The goal: among 9 crystals of four elements, find a shear modulus of 51 GPa. Within 3 GPa is fine. The shear modulus comes from PET-OMat-S, run in UPET, candidate by candidate. First, the mean nearest-neighbour distance of each candidate. These come from earlier calculations.

| candidate | mean nearest-neighbour distance (Å) |
|---|---|
| Al6GaSb2As5 (R3m) | 2.5095 |
| Al6CuPt3Rh2 (Cmmm) | 2.6378 |
| MgCdSn2P4 (I-4) | 2.5525 |
| Ta3VCrC5 (R3m) | 2.1638 |
| Zr3Hf3C2N2 (R-3) | 2.2675 |
| Sc4AlInRu2 (Pmmm) | 2.8422 |
| SnPb2Se2S (Immm) | 3.0071 |
| GaInBiAs (R3m) | 2.6136 |
| AlRuBi2O6 (R-3) | 2.0416 |

We look at earlier results for crystals of four elements. Those with a larger mean nearest-neighbour distance mostly show a lower shear modulus. So we choose with that in mind. The first run is AlRuBi2O6, and it gives 60 GPa. The value is too high, so we move to a larger mean nearest-neighbour distance. We take Ta3VCrC5 (2.1638 Å) and get 169 GPa. With Ta3VCrC5 we drifted away from the target. So there's more to it than the mean nearest-neighbour distance. Let's continue. Since the result is too high, the next candidate should have a larger mean nearest-neighbour distance. We take SnPb2Se2S (3.0071 Å) and get 23 GPa. A linear estimate from the last two results says: mean nearest-neighbour distance near 2.8454 Å. The nearest candidate left is Sc4AlInRu2, with 2.8422 Å. Result: 52 GPa. So this is the crystal we were looking for.